For In4SeS3 (P-3m1), the mean nearest-neighbour distance is to be brought to 2.574 Å, within 0.001 Å, by choice of biaxial strain in the (0001) plane. Each run is a calculation with PBE+D3(BJ) in VASP 6.6.1. Admissible settings: -1, 0, +1 and +2 %. No intermediate values can be computed.

The first run, at 0 %, gives 2.565 Å.

With the value too low, the next setting is chosen on the side indicated by physics: stretching a crystal usually moves its atoms apart. This gives +1 %, with the result 2.574 Å.

This meets the target 2.574 Å within the tolerance. The search ends, having taken two runs.